Finding the wanted degree of spin polarisation near the Fermi level among crystals of two elements

The question is which of 12 crystals of two elements has a degree of spin polarisation near the Fermi level of 56.4 %, within 2.0 %. I calculate the degree of spin polarisation near the Fermi level with PW91 in GPAW 26.7.0, one candidate at a time. The geometries are those relaxed with LDA, a separate step with another method. I start from the known mean atomic mass of the candidates, listed here.

```json
[
  {"candidate": "Fe4P (Pm-3m)", "mean atomic mass (u)": 50.9},
  {"candidate": "FeNi (CsCl type)", "mean atomic mass (u)": 57.3},
  {"candidate": "Fe4N (Pm-3m)", "mean atomic mass (u)": 47.5},
  {"candidate": "Fe4As (Pm-3m)", "mean atomic mass (u)": 59.7},
  {"candidate": "NiPd (R-3m)", "mean atomic mass (u)": 82.6},
  {"candidate": "FePd (CsCl type)", "mean atomic mass (u)": 81.1},
  {"candidate": "FePt (CsCl type)", "mean atomic mass (u)": 125.5},
  {"candidate": "Fe4C (Pm-3m)", "mean atomic mass (u)": 47.1},
  {"candidate": "MnSi (P2_13)", "mean atomic mass (u)": 41.5},
  {"candidate": "MnFe (CsCl type)", "mean atomic mass (u)": 55.4},
  {"candidate": "NiPt (R-3m)", "mean atomic mass (u)": 126.9},
  {"candidate": "FeCo (CsCl type)", "mean atomic mass (u)": 57.4}
]
```

Earlier results for crystals of two elements show that those with a higher mean atomic mass mostly have a higher degree of spin polarisation near the Fermi level, and I use that to guide the choice.

For NiPd, the first candidate, the degree of spin polarisation near the Fermi level comes out at 75.1 %.

Too high, so I move to a lower mean atomic mass. FeNi has 57.3 u and comes out at 78.3 %.

The value for FeNi moves away from the target, which shows that the mean atomic mass is not the whole story. Since the result lies above the target, I pick MnSi, whose mean atomic mass is lower at 41.5 u. It gives 35.0 %.

Going by a straight line through the last two results, the target lies near a mean atomic mass of 49.3 u. The closest remaining candidate is Fe4P, at 50.9 u, which gives 33.3 %.

With Fe4P, the result gets worse instead of better, so the mean atomic mass does not settle everything. Since the result lies below the target, I pick MnFe, whose mean atomic mass is higher at 55.4 u. It gives 55.8 %.

This meets the target 56.4 % within the tolerance, and the search ends with this crystal.